Which of 12 titanium-doped crystals that contain nitrogen has a change in volume per atom of -0.42 %, within 0.03 %, is determined by calculating the change in volume per atom of one candidate at a time with PBEsol in the unnamed code.

For each candidate, the distance to the site's neighbours from earlier calculations is given in the following table.

| candidate | crystal structure | defect | mean distance to neighbours (Å) |
|---|---|---|---|
| ZnGaNO | Pca2_1 | Ti-doped, cell of 32 atoms | 1.91 |
| Hf2CN | P-3m1 | Ti-doped, cell of 36 atoms | 2.24 |
| ScInN2 | R-3m | Ti-doped, +1.6% biaxial strain in the (0001) plane, cell of 28 atoms | 2.20 |
| TaNb4N5 | P-6m2 | Ti-doped, cell of 40 atoms | 2.20 |
| TaN | WC type | Ti-doped, cell of 36 atoms | 2.21 |
| Sc5GaN6 | P-3m1 | Ti-doped, cell of 48 atoms | 2.15 |
| NbN | I4_1md | Ti-doped, cell of 36 atoms | 2.20 |
| WN | WC type | Ti-doped, cell of 36 atoms | 2.16 |
| YZrN2 | R-3m | Ti-doped, cell of 28 atoms | 2.23 |
| WMoN2 | Pmc2_1 | Ti-doped, cell of 32 atoms | 2.15 |
| ZrN | rock salt | Ti-doped, cell of 32 atoms | 2.22 |
| Ta3NbN4O4 | Cm | Ti-doped, cell of 48 atoms | 2.02 |

For titanium-doped crystals that contain nitrogen, earlier results indicate that the change in volume per atom is mostly smaller where the distance to the site's neighbours is larger. This trend is used to select the next candidate.

1. The first candidate is Ti-doped NbN, with a calculated change in volume per atom of -0.70 %.
2. With the value too low, the next choice is Ti-doped WN, whose distance to the site's neighbours of 2.16 Å is smaller. The calculation gives -0.49 %.
3. Since the value falls short of the target, the search moves to a smaller distance to the site's neighbours and takes Ti-doped WMoN2 (2.15 Å). Its result is -0.42 %.

This meets the target within the tolerance, and the crystal sought is thus identified.